## A hunt through crystals of the NiAs type for a given density

Which of 11 crystals of the NiAs type has a density of 5.6 g/cm³, within 0.3 g/cm³? We calculate the density of one candidate at a time with HSE06 in the unnamed code. The following table gives the known mean atomic mass of each candidate.

| candidate | mean atomic mass (u) |
|---|---|
| BaO | 76.7 |
| AuPb | 202.1 |
| TaN | 97.5 |
| VS | 41.5 |
| AuSi | 112.5 |
| CuSn | 91.1 |
| CdTe | 120.0 |
| HfS | 105.3 |
| InAu | 155.9 |
| AuSn | 157.8 |
| MoP | 63.5 |

Earlier data on crystals of the NiAs type suggest that the mean atomic mass and the density rise together: a higher mean atomic mass mostly comes with a higher density. The choice of candidates follows this.

First up is InAu, yielding 11.5 g/cm³.

Since the value lies above the target, we choose MoP for its lower mean atomic mass, 63.5 u. Its result is 7.5 g/cm³.

Too high. We turn to VS, whose mean atomic mass is lower at 41.5 u, and obtain 5.4 g/cm³.

This crystal fits the target, and the search finishes after three runs.